Target density in crystals that contain hafnium

Target: a density of 11.15 g/cm³, within 0.20 g/cm³. Candidates: 9 crystals that contain hafnium. Method: CHGNet 0.3.0 in the chgnet package, one candidate at a time.

The mean atomic mass is already known for each candidate:

```
candidate   structure  mean atomic mass (u)
HfSnS4           Cmmm                    71
BaSrHfTiO6     P4/nmm                    55
HfIn        CsCl type                   147
HfMn6Sn6       P6/mmm                    94
HfSi2            Fddd                    78
Hf2TiN3          Immm                    74
HfTiSn2O6      P4/mmm                    56
Sr3ZrHf2O9     P4/mmm                    57
HfNiSi2        Pmn2_1                    73
```

Among crystals that contain hafnium, a higher mean atomic mass mostly goes with a higher density. Earlier results show this, and the search uses it.

The first candidate is Sr3ZrHf2O9. Its density comes out as 6.56 g/cm³.

The result is below the target. Next is HfMn6Sn6, whose mean atomic mass is higher, at 94 u. It gives 8.97 g/cm³.

This is too low. So a crystal with a higher mean atomic mass is next: HfIn, with 147 u. It gives 11.26 g/cm³.

This crystal meets the target of 11.15 g/cm³. The search ends here.